The aim is to find which of 14 crystals of space group Pmn2_1 has a maximum zone-centre phonon frequency without LO shift of 511.2 cm⁻¹, to within 20.0 cm⁻¹. The maximum zone-centre phonon frequency without LO shift is calculated for one candidate at a time with MACE-MPA-0 in MACE 0.3.16. For each candidate, the mean atomic mass is known in advance:

```
candidate   mean atomic mass (u)
Si3Ge                       39.2
CoAuSiGe                    89.2
AlCo2Sb                     66.7
GePb2C                     124.8
HfWO5                       63.2
MgCoAgSb                    78.2
TaIr2MoSi2                 119.6
Ti2Ni2SiGe                  52.3
FeCoB2                      34.1
NiIrGe2                     99.0
ZrPtSi2                     85.6
Ti2Pt2SiGe                  97.8
CoPdSi2                     55.4
TaNbO4                      56.3
```

In earlier results for crystals of space group Pmn2_1, those with a higher mean atomic mass have mostly had a lower maximum zone-centre phonon frequency without LO shift. This trend, which holds for crystals of space group Pmn2_1, is used to guide the choice.

1. First, ZrPtSi2 is calculated: 314.6 cm⁻¹.
2. This is too low, so a crystal with a lower mean atomic mass is tried next: Ti2Ni2SiGe, whose mean atomic mass is 52.3 u. It gives 369.3 cm⁻¹.
3. Too low, so FeCoB2 is chosen next for its lower mean atomic mass of 34.1 u. Its result is 709.4 cm⁻¹.
4. On a linear estimate, the target corresponds to a mean atomic mass near 44.7 u. Among the remaining crystals Si3Ge is closest, at 39.2 u, and its result is 404.4 cm⁻¹.

Search closed after four runs. On the evidence gathered, the wanted mean atomic mass should lie between 34.1 u and 39.2 u. None of the candidates not yet calculated falls in that window. Of those calculated, Si3Ge came nearest, at 404.4 cm⁻¹.